At which biaxial strain in the (0001) plane does the density of HfN (NiAs type) reach 13.348 g/cm³? We allow a tolerance of 0.020 g/cm³ and find the answer with PBE calculations in SIESTA 5.4.2. The settings available to us are limited to -1, -0.5, 0, +0.5 and +1 %, so the search has to stay within these values.

The search starts at 0 %, where the result is 13.522 g/cm³. At this point the result is too high. Here a basic fact helps us: stretching a crystal usually lowers its density. Following it, we choose +1 % for the next run and obtain 13.303 g/cm³. Since the target is between what we found at 0 % and at +1 %, we next run at +0.5 %, which sits between these settings. The result is 13.411 g/cm³. The search stops here with no match. A straight line between the results for +0.5 % and +1 % reaches 13.348 g/cm³ at about +0.79 %, but those two neighbouring settings are the nearest we can use, and neither result is within the tolerance. The closer one is +1 %, at 13.303 g/cm³.